Locating a target lattice parameter a for BaPbSO2 (P4/mmm) by scanning the pressure

For BaPbSO2 (P4/mmm), the pressure giving a lattice parameter a of 4.38 Å within 0.01 Å is sought through PBE calculations in VASP. Runs are available at 0, 1.5, 3 and 4.5 GPa and at no intermediate values.

We start at 0 GPa and obtain 4.45 Å. Physical reasoning sets the next step: pressure usually shortens the lattice parameters. As the value is too high, the search continues at 3 GPa and obtains 4.40 Å. A straight line through the last two runs reaches the target near 4.2 GPa. The nearest available setting, 4.5 GPa, gives 4.38 Å. This value is within the tolerance, and the search stops here after three runs.

Below, the runs appear in the order in which they were made.

| pressure (GPa) | a (Å) |
|---|---|
| 0 | 4.45 |
| 3 | 4.40 |
| 4.5 | 4.38 |